Calculations with r2SCAN in the unnamed plane-wave code are used to find, among 11 lead-doped crystals, one with a substitution energy of 1.6 eV within 0.3 eV. Each calculation treats a single candidate.

The change in volume per atom of each candidate is known from earlier calculations and is listed in the following table.

| candidate | crystal structure | defect | change in volume (%) |
|---|---|---|---|
| GaAlAs2 | P3m1 | Pb-doped, cell of 48 atoms | 1.815 |
| Ga2In2AsN3 | R3m | Pb-doped, cell of 32 atoms | 1.550 |
| NbN | NiAs type | Pb-doped, cell of 36 atoms | 2.539 |
| InAgS2 | I-42d | Pb-doped, cell of 32 atoms | 1.459 |
| AlCuS2 | I-42d | Pb-doped, cell of 32 atoms | 3.522 |
| Al | I4/mmm | Pb-doped, cell of 36 atoms | 2.969 |
| FeCo | CsCl type | Pb-doped, cell of 32 atoms | 3.075 |
| Au5Sn | R32 | Pb-doped, cell of 24 atoms | 1.320 |
| WSi2 | I4/mmm | Pb-doped, cell of 48 atoms | 2.882 |
| GaInSb2 | R3m | Pb-doped, cell of 32 atoms | 1.323 |
| Sn | diamond | Pb-doped, cell of 32 atoms | 0.532 |

The selection relies on a trend found earlier for lead-doped crystals: a larger change in volume per atom mostly accompanies a higher substitution energy.

The first candidate is Pb-doped WSi2, whose substitution energy comes out as 8.5 eV.

Being above the target, the result points to a crystal with a smaller change in volume per atom. For Pb-doped Au5Sn, with 1.320 %, the calculation gives 0.2 eV.

The last two results, connected by a straight line, point to a change in volume per atom of about 1.583 %. The next candidate is therefore Pb-doped Ga2In2AsN3, whose change in volume per atom of 1.550 % is closest. Its result is 2.2 eV.

A straight line through the two latest results reaches the target at a change in volume per atom near 1.481 %. With 1.459 %, Pb-doped InAgS2 is the nearest remaining candidate and gives 1.6 eV.

The crystal sought has thereby been found, after four runs in total.